### Finding the strain along [0001] under uniaxial stress for a set minimum direct gap in MgGeN2 (R-3m)

The search varies the strain along [0001] under uniaxial stress until the minimum direct gap of MgGeN2 (R-3m) matches 2.874 eV within 0.007 eV, using PBEsol in GPAW 26.7.0. Runs are possible at -0.8, 0, +0.8 and +1.6 % only.

The initial setting is +1.6 %, and the result is 2.729 eV. The first result, from a setting at the end of the range, lies below the target. The remaining settings all lie on one side, and the search picks +0.8 % from them. This run returns 2.778 eV. The last two runs, joined by a straight line, point to about −0.77 %. The search takes −0.8 %, the nearest available, and obtains 2.870 eV. With this result inside the tolerance, the search concludes after three runs.